At which biaxial strain in its plane does the band gap of Ga4Se3S (single layer) reach 1.970 eV, within 0.020 eV? We answer this with PBEsol calculations in CP2K 2026.2. The available settings are -1, -0.5, 0, +0.5 and +1 %. No other settings can be run.

The first run, at +1 %, gives 1.864 eV.

The first run was at an end of the available range, and the result came out too low. This leaves settings on one side only. The next choice is 0 %, which gives 2.080 eV.

A linear estimate from the last two runs puts the target near +0.51 %. We run at +0.5 %, the closest setting, and get 1.973 eV.

That is close enough to 1.970 eV. No further runs are needed.